Setting the minimum direct gap of Sc2AlN3 (I4/mmm) by varying the thickness of a film with (110) faces

At which thickness of a film with (110) faces does the minimum direct gap of Sc2AlN3 (I4/mmm) reach 0.75 eV, within 0.02 eV? Runs with LDA in CP2K answer this. Geometries come from a prior relaxation with PBE. Runs are restricted to 4.4, 6.6, 8.8 and 11 Å, and the search is confined to these settings.

The search begins at 8.8 Å, with a result of 0.65 eV. That lies below the target. To find the direction, a second run is made at 11 Å, and it gives 0.60 eV.

The result moved off, so 4.4 Å is tried on the other side, giving 0.99 eV. With the target between the results at 4.4 Å and 8.8 Å, the run at 6.6 Å follows and gives 0.74 eV. Since the result is within the tolerance, the search ends.